Search over strain along [0001] under uniaxial stress for a target minimum direct gap in ScAlO3 (R3c)

For ScAlO3 (R3c) we set out to find the strain along [0001] under uniaxial stress at which its minimum direct gap reaches 4.822 eV, within 0.003 eV, by calculation with WC in FLEUR. Structural relaxation had already been carried out with PBEsol before these values were calculated. Only the settings -3.6, -2.4, -1.2 and 0 % were available for runs, and no values between them have been computed.

A first run at 0 % yielded 4.829 eV. Since the first result was too high and had come from a setting at the edge of the range, every remaining candidate lay on a single side of it. The search moved to −1.2 %, and this run gave 4.821 eV.

This lies within the tolerance, so the search ended here after two runs. The runs suggest, by interpolation, that the precise value of 4.822 eV would be obtained at around −1.05 %.